Finding a target minimum direct gap within crystals that contain indium

Which of 13 crystals that contain indium has a minimum direct gap of 1.1 eV, within 0.1 eV? Candidates are calculated one by one with LDA in GPAW.

For each candidate, earlier calculations have already given the volume per atom:

| candidate | structure | volume per atom (Å³) |
|---|---|---|
| Ga2InN3 | I-4m2 | 12.578 |
| GaIn2AsP2 | I-4m2 | 23.828 |
| InCdS2Cl | P2/m | 22.342 |
| ZrHfIn4Si2O14 | Cm | 13.129 |
| Sc2InN3 | P-3m1 | 11.264 |
| InAlSb2 | R3m | 30.646 |
| Al2In2As3P | Cm | 24.038 |
| AlIn2As3 | P3m1 | 25.540 |
| ScInS3 | P6_3/mmc | 21.991 |
| NbInPb2O6 | P4/mmm | 13.255 |
| InCdPS | R3m | 24.240 |
| AlIn2AsP2 | I-4m2 | 23.762 |
| Al2InAs2P | Imm2 | 23.019 |

Earlier results for crystals that contain indium show that a larger volume per atom mostly goes with a smaller minimum direct gap. This guides the choice.

1. Starting with ZrHfIn4Si2O14 gives 2.9 eV.
2. Too high. A crystal with a larger volume per atom comes next: AlIn2As3, at 25.540 Å³. It gives 0.2 eV.
3. The last two points suggest, on a straight line, a volume per atom of about 21.403 Å³. With 21.991 Å³, ScInS3 is the closest remaining choice, giving 1.1 eV.

That matches 1.1 eV within the tolerance, so this is the crystal.